We want a crystal with a maximum zone-centre phonon frequency without LO shift of 293.9 cm⁻¹, to within 20.0 cm⁻¹, from a list of 12 crystals that contain bismuth. The calculations, with PBEsol in the unnamed plane-wave code, go one candidate at a time.

Earlier calculations already provide the volume per atom of each candidate, as listed below.

\begin{tabular}{lr}
\hline
candidate & volume per atom (Å³) \\
\hline
SrBiIO2 (Cmcm) & 22.484 \\
KBiF4 (Cmmm) & 20.370 \\
Gd4BiSbN4 (P4/mmm) & 20.516 \\
Sr3Bi2O8 (R-3m) & 16.668 \\
Ga2BiN3 (Imm2) & 13.832 \\
Sr2TaBiO6 (Pmm2) & 16.642 \\
Ag5BiS4Cl2 (Amm2) & 22.419 \\
In2AgBiSe2 (I-4m2) & 30.637 \\
Cu2AgBi (F-43m) & 17.283 \\
Bi2SeCl2O (P-4m2) & 22.503 \\
Sc2BiP (P6\_3/mmc) & 21.651 \\
Ba2TaBiO6 (Fm-3m) & 15.737 \\
\hline
\end{tabular}

Earlier results for crystals that contain bismuth show that those with a larger volume per atom mostly have a lower maximum zone-centre phonon frequency without LO shift. This trend guides the choice among the candidates. The first candidate is Gd4BiSbN4, whose maximum zone-centre phonon frequency without LO shift comes out at 534.1 cm⁻¹. This is too high, so the next candidate should have a larger volume per atom: Bi2SeCl2O, with 22.503 Å³. It gives 248.6 cm⁻¹. Joining the last two results with a straight line points to a volume per atom near 22.188 Å³. The closest remaining candidate is Ag5BiS4Cl2, at 22.419 Å³, which yields 296.8 cm⁻¹. This result is within the tolerance, and so this crystal is the answer to the search.